Pressure and the lattice parameter a of KCuH2O2 (C2)

At which pressure does the lattice parameter a of KCuH2O2 (C2) reach 6.88 Å, within 0.02 Å? We answer this with PET-OMAD-S calculations in UPET 0.3.1. Settings available for runs: 0, 2.5, 5 and 10 GPa. Intermediate values are not covered.

We start at 0 GPa and obtain 7.21 Å.

The current result is too high, and pressure usually shortens the lattice parameters. The search therefore moves to 2.5 GPa and obtains 6.99 Å.

Not far enough yet. Going further, to 10 GPa, gives 6.83 Å.

The runs at 2.5 GPa and 10 GPa lie on either side of the target. A run at 5 GPa in between gives 6.89 Å.

This meets the target of 6.88 Å within tolerance, and the search ends after four runs in total.

Exactly 6.88 Å would need about 5.83 GPa, interpolated from the runs.

The runs discussed on this page are summarised in the table below, in the order they were made.

| pressure (GPa) | a (Å) |
|---|---|
| 0 | 7.21 |
| 2.5 | 6.99 |
| 10 | 6.83 |
| 5 | 6.89 |